# Data for ZrMoO5 (Pm): in-plane stress against biaxial strain in the (010) plane

Calculations with revPBE in SIESTA were used to determine the biaxial strain in the (010) plane at which the in-plane stress of ZrMoO5 (Pm) reaches 1.091 GPa, within 0.300 GPa. No settings other than -1, -0.5, +0.5 and +1 % were considered in the calculations.

First, a run at -0.5 % is performed, giving -1.414 GPa. The next run used +1 %, which gave 2.433 GPa. This setting was chosen on the side indicated by physics, since more stretching needs more tensile stress and the preceding value was too low. A straight line through the last two runs reaches the target at about +0.48 %. The nearest available setting is +0.5 %, which gives 1.285 GPa. The deviation from the target is within the tolerance. The search was therefore closed.